## Identifying a crystal with the required Young's modulus from among crystals of three elements

Which of 11 crystals of three elements has a Young's modulus of 202 GPa, within 8 GPa? Candidates are calculated one by one, using r2SCAN+SOC in the unnamed code.

The mean nearest-neighbour distance of each candidate is known from earlier calculations and is listed below.

| candidate | mean nearest-neighbour distance (Å) |
|---|---|
| Al4PN3 (P-43m) | 1.99 |
| Cs2SnBr6 (Fm-3m) | 2.91 |
| PdMoSi2 (P4/mmm) | 2.59 |
| Ga4PN3 (P-43m) | 2.03 |
| Y2Al5In (I4/mmm) | 3.04 |
| Ga3In2Sb5 (C2) | 2.70 |
| Ga3In2As5 (C2) | 2.49 |
| In4PN3 (P-43m) | 2.24 |
| Ga7Sb3P4 (R3) | 2.43 |
| ZnHg2Te3 (C2) | 2.68 |
| Y2InPb5 (I4/mmm) | 3.38 |

In crystals of three elements, earlier calculations show the Young's modulus tending to be lower when the mean nearest-neighbour distance is larger. Candidates are chosen with this in mind.

1. The first candidate is Ga4PN3, with a Young's modulus of 224 GPa.
2. The value exceeds the target. We therefore moved to Ga7Sb3P4, whose mean nearest-neighbour distance is larger at 2.43 Å, and obtained 114 GPa.
3. The value falls short of the target. We therefore moved to In4PN3, whose mean nearest-neighbour distance is smaller at 2.24 Å, and obtained 119 GPa.

Outcome: no match found. The guiding rule, taken together with the results so far, places the mean nearest-neighbour distance of the required crystal between 2.03 Å and 2.24 Å. No untried candidate lies in that interval. Closest result recorded: Ga4PN3, with 224 GPa.